Out of 11 crystals of 5 elements, one is sought whose effective electron mass equals 0.17 mₑ within 0.02 mₑ. The effective electron mass is computed candidate by candidate with PW91 in GPAW 26.7.0. The geometries used here come from an earlier relaxation with PBEsol. The table below lists the band gap for each candidate. These values come from earlier calculations.

\begin{tabular}{lr}
\hline
candidate & band gap (eV) \\
\hline
Zn2Cd2GeSnO8 (Pmm2) & 0.7 \\
NaLiTaNbO6 (R3) & 3.2 \\
Ba4I2BrClF4 (I4mm) & 4.4 \\
Mg7CdTe2Se2S4 (Pm) & 1.6 \\
Al4Ga2Sb3As2P (Pm) & 0.4 \\
Al4Ga2Sb3AsP2 (Pm) & 0.4 \\
Mg2Cd2TeSeS2 (Pm) & 0.9 \\
SiGeSnCO8 (Imm2) & 1.9 \\
MgCd7Te2Se2S4 (Pm) & 0.4 \\
Na2Li2ScNbN4 (Pm) & 1.0 \\
Al2GaInSbAs3 (Amm2) & 0.5 \\
\hline
\end{tabular}

In crystals of 5 elements, the effective electron mass has mostly increased with the band gap in earlier results. The search relies on this tendency when choosing candidates.

The calculation begins with Ba4I2BrClF4 and yields 0.50 mₑ. This result is too high. A crystal with a smaller band gap is taken next. This is NaLiTaNbO6, with a band gap of 3.2 eV, and it gives 1.18 mₑ. For NaLiTaNbO6, the value moved the wrong way. The band gap alone does not determine the result. Further candidates are examined. Since the result is too high, a candidate with a smaller band gap is chosen. Al4Ga2Sb3As2P has a band gap of 0.4 eV and gives 0.09 mₑ. Since the result is too low, a candidate with a larger band gap is chosen. Zn2Cd2GeSnO8 has a band gap of 0.7 eV and gives 0.17 mₑ. This crystal meets the target of 0.17 mₑ within the tolerance. Four runs were needed in total.